The task is to find the biaxial strain in the (0001) plane at which TaCu (R-3m) has a density of 13.18 g/cm³, to within 0.02 g/cm³. The density is calculated with PET-MAD-S 1.6 in UPET. Only the settings 0, +0.75, +1.5 and +2.25 % are available for the runs, so the answer has to be one of these.

At 0 %, the first calculation gives 13.34 g/cm³. It is known that stretching a crystal usually lowers its density. Since the value so far is too high, this points the search toward +1.5 %, and that setting gives 13.03 g/cm³. A straight line through the last two runs reaches the target at about +0.77 %. The nearest available setting is +0.75 %, which gives 13.18 g/cm³. No more runs are needed, since this result is within the tolerance of the target.